**Matching a desired electron affinity across films that contain gallium**

The question here is which of 11 films that contain gallium has an electron affinity of 4.61 eV, within 0.05 eV, with the electron affinity calculated for one candidate at a time at the PBEsol level in GPAW. The structures had been optimised beforehand with r2SCAN, a different method from that of the present calculations.

Earlier calculations provide the band gap for every candidate, as summarised below.

| candidate | crystal structure | film | band gap (eV) |
|---|---|---|---|
| GaAs(110) | zinc blende | 6.1 Å | 0.28 |
| AlGaInP3(010) | Cm | 5.9 Å | 0.60 |
| Ga6As5P(010) | Cm | 17.9 Å | 0.89 |
| Ga3InSb2As2(11-20) | P3m1 | 8.6 Å | 1.09 |
| GaInAs2(11-20) | P3m1 | 4.1 Å | 1.75 |
| AlGa4P5(100) | Imm2 | 5.8 Å | 0.45 |
| Al2GaSb3(010) | Imm2 | 13.1 Å | 0.61 |
| Ga3In2As5(010) | Cm | 6.2 Å | 0.36 |
| Ga2InAs2P(100) | Imm2 | 4.1 Å | 1.75 |
| Ga2O3(0001) | R-3c | 9.0 Å | 2.81 |
| Ga2In2SbAs3(010) | Cm | 6.3 Å | 0.30 |

Since earlier results for films that contain gallium show that those with a larger band gap mostly have a smaller electron affinity, the band gap of each candidate offered a guide to where its electron affinity would lie.

The first calculation, for Ga3InSb2As2(11-20), returns 3.74 eV.

Since the target is undershot, the next candidate is GaAs(110), whose band gap is smaller at 0.28 eV, and it returns 4.74 eV.

On a linear estimate from the two latest results, the target corresponds to a band gap of roughly 0.39 eV, so Ga3In2As5(010) (0.36 eV), the closest of those left, is calculated next and yields 4.60 eV.

This value matches the target of 4.61 eV within the tolerance, so this crystal is the one sought.